Identification of a crystal with a given minimum direct gap among crystals of space group Cm

The question is which of 13 crystals of space group Cm has a minimum direct gap of 1.491 eV, within 0.100 eV. The minimum direct gap is calculated for one candidate at a time with HSE06@PBE in GPAW. Structural relaxation preceded the calculations and was carried out with PBEsol.

The candidates are listed below with their mean atomic mass, which is known beforehand.

```
candidate   mean atomic mass (u)
Al2GaB3N6                     20
Si7Ge4Sn                      50
AlGa2AsP2                     51
AlGa5In2N8                    45
GaB4P5                        27
Ge5Te4S                       91
Al3GaS6                       34
Mg2GeSe2O2                    44
YAlGaN3                       38
MgGe2SnN4                     43
Zr2SiGe3N8                    39
Zn4CdO5                       45
In5BP6                        64
```

Within crystals of space group Cm, those with a higher mean atomic mass have in earlier results mostly shown a smaller minimum direct gap. The next candidate is chosen with this in mind.

YAlGaN3 is calculated first and gives 3.778 eV.

The value lies above the target. Choosing a higher mean atomic mass, the next candidate is Ge5Te4S at 91 u, giving 0.672 eV.

Since the value is too low, the search moves to a lower mean atomic mass and takes In5BP6 (64 u), which yields 1.261 eV.

The last two results, connected by a straight line, point to a mean atomic mass of about 53 u. The next candidate is therefore AlGa2AsP2, whose mean atomic mass of 51 u is closest. Its result is 2.346 eV.

The four runs made did not yield the wanted crystal. Its mean atomic mass is expected to lie between 51 u and 64 u, an estimate based on the results so far and on the rule that directed the search. Every untried candidate lies outside this interval. The closest value obtained was 1.261 eV, for In5BP6.